**Determination of the biaxial strain in the (110) plane that yields a target Fermi velocity in CoPt3 (Cu3Au type)**

This section determines the biaxial strain in the (110) plane at which the Fermi velocity of CoPt3 (Cu3Au type) equals 3.378 ×10⁵ m/s to within 0.010 ×10⁵ m/s, using PBEsol calculations in GPAW 26.7.0. Within the present scheme, calculations are possible exclusively at -1, 0, +1 and +2 %.

The first run, at 0 %, gives 3.345 ×10⁵ m/s. As the result is too low and its dependence on the setting is not yet known, a second run follows at -1 %, which yields 3.382 ×10⁵ m/s. With this result inside the tolerance, the search ends. The setting at which the value would be exactly 3.378 ×10⁵ m/s is estimated by interpolation as about -0.89 %.